Effect of biaxial strain in the (0001) plane on the density of GeSn (R-3m)

The biaxial strain in the (0001) plane is varied until the calculated density of GeSn (R-3m) comes within 0.1 g/cm³ of 5.8 g/cm³. All runs use LDA in VASP 6.6.1. Runs are restricted to the settings -1.5, 0, +1.5 and +3 %.

At 0 %, the first run yields 5.6 g/cm³.

At this stage the result was too low. It is known that stretching a crystal usually lowers its density. Accordingly, the search moved to -1.5 %, where the calculated value was 5.8 g/cm³.

This result lies within the tolerance, and the search ended.